The question for InBN2 (P-4m2) is at which pressure its lattice parameter c reaches 4.635 Å, within 0.001 Å. We are answering it with PET-MAD-S 1.6 calculations in UPET. Only 0, 1.5, 3 and 4.5 GPa are open to us as settings for the runs.

First up is the run at 0 GPa, which gives 4.647 Å.

So far the result is too high. Since pressure usually shortens the lattice parameters, we moved to 3 GPa next, and that gave 4.635 Å.

At 3 GPa we get 4.635 Å, close enough to 4.635 Å, and the search ends after two runs.